Using PBE in Quantum ESPRESSO 7.5, I searched for the pressure at which the calculated minimum direct gap of SiO2 (P3_221) equals 6.430 eV to within 0.010 eV. Before these calculations, I had relaxed all structures with LDA. Calculations can be carried out only at the following settings: 0, 1.5, 3 and 4.5 GPa.

My first run used 0 GPa and gave a value of 6.298 eV. My first run, at an end of the range of settings, fell short of the target. With every remaining setting on one side of it, I continued with 1.5 GPa and obtained 6.380 eV. A linear estimate from the last two runs places the target near 2.4 GPa. I therefore ran at 3 GPa, the closest setting available, and obtained 6.436 eV. This lies within the tolerance around the target of 6.430 eV, so I ended the search after three runs.